The aim was to find the pressure at which the density of Zn3SeS2 (P3m1) reached 4.652 g/cm³ within 0.030 g/cm³. This was determined from SevenNet-0 calculations in SevenNet. The grid of settings comprised 0, 1.5, 3 and 6 GPa only.

Starting at 0 GPa, we obtained 4.402 g/cm³.
The run so far had given a value that was too low. The next setting, 1.5 GPa, was taken on the side indicated because pressure raises the density. It yielded 4.497 g/cm³.
From the last two points, a linear estimate put the target at roughly 3.9 GPa. The closest setting, 3 GPa, was used next and gave 4.588 g/cm³.
Proceeding further in the same direction, to 6 GPa, gave 4.755 g/cm³.
No setting met the tolerance. The target of 4.652 g/cm³ lay between the results for 3 GPa and 6 GPa, which are neighbouring settings, but neither result was close enough. The closer one was 3 GPa, with 4.588 g/cm³. Linear interpolation between the two results placed the target at about 4.1 GPa.

The table below lists the complete set of runs, ordered as they were carried out.

| pressure (GPa) | density (g/cm³) |
|---|---|
| 0 | 4.402 |
| 1.5 | 4.497 |
| 3 | 4.588 |
| 6 | 4.755 |